Among 10 crystals that contain nickel, one with a linear thermal expansion coefficient at 300 K of 12.2 ×10⁻⁶/K, within 0.2 ×10⁻⁶/K, is wanted. The calculations are done with PET-OMAD-S in UPET, candidate by candidate. We start from the shear modulus of each candidate, which earlier calculations have already provided:

\begin{tabular}{lr}
\hline
candidate & shear modulus (GPa) \\
\hline
Ni8WMo (P4/m) & 95.1 \\
Ni3Si (Cu3Au type) & 108.6 \\
Al3Ni5 (Cmmm) & 88.8 \\
TiAlNi2 (Heusler) & 65.0 \\
ScNi (CsCl type) & 46.7 \\
NiSb (NiAs type) & 53.1 \\
BeAlNi2 (Heusler) & 39.4 \\
Ni2SiGe3 (Pn-3m) & 34.8 \\
TiNiRuSi2 (I-4m2) & 61.3 \\
ZrNiSi (Pnma) & 94.7 \\
\hline
\end{tabular}

In earlier results for crystals that contain nickel, the shear modulus and the linear thermal expansion coefficient at 300 K mostly move in opposite directions, so a higher shear modulus points to a smaller linear thermal expansion coefficient at 300 K. This guides the choice.

First, we calculate NiSb. The result is 16.1 ×10⁻⁶/K. Too high. The next choice is Ni8WMo, with a higher shear modulus of 95.1 GPa, and it yields 9.4 ×10⁻⁶/K. Too low. The next choice is TiAlNi2, with a lower shear modulus of 65.0 GPa, and it yields 12.7 ×10⁻⁶/K. The value lies above the target. We therefore choose a crystal with a higher shear modulus, namely Al3Ni5 (88.8 GPa), which gives 11.4 ×10⁻⁶/K. The search ends without finding the crystal. As the rule guiding the search and the results so far suggest, its shear modulus should be between 65.0 GPa and 88.8 GPa. No candidate that has not yet been tried lies in this interval. Of the crystals computed, TiAlNi2 gave the closest value, 12.7 ×10⁻⁶/K.